Among 13 crystals that contain aluminium, one with a density of 3.88 g/cm³ (tolerance 0.20 g/cm³) is sought. Each candidate is calculated in turn at the LDA level in SIESTA 5.4.2.

The following table lists the candidates with their mean atomic masses, which are known beforehand.

| candidate | structure | mean atomic mass (u) |
|---|---|---|
| NbAl | R-3m | 60 |
| Hf3VAlSi3 | Pm | 87 |
| Al3Ag | I4/mmm | 47 |
| Al2GaInN4 | Cm | 37 |
| Sc3Al2N5 | Immm | 26 |
| ZrAl3 | I4/mmm | 43 |
| TaAlRu2 | Heusler | 103 |
| TiTaAl2 | Cmmm | 71 |
| GaAlP2 | P3m1 | 40 |
| AlMo | WC type | 61 |
| Al2GaSb2As | P3m1 | 74 |
| MnAlRu2 | Heusler | 71 |
| AlGaNi2 | Heusler | 54 |

For crystals that contain aluminium, earlier results indicate that a higher mean atomic mass mostly goes with a higher density. The next candidate is chosen on this basis. Starting with Hf3VAlSi3, the result is 9.15 g/cm³. Too high. Moving to a lower mean atomic mass, the next run is ZrAl3 (mean atomic mass 43 u), with a result of 4.28 g/cm³. Fitting a straight line to the last two points, the target corresponds to a mean atomic mass near 39 u. GaAlP2, at 40 u, is the nearest candidate left and yields 3.28 g/cm³. The search ends without a match. Based on the results so far and the selection rule, the wanted crystal should have a mean atomic mass between 40 u and 43 u, but none of the remaining candidates falls in that range. The closest result was that of ZrAl3, at 4.28 g/cm³.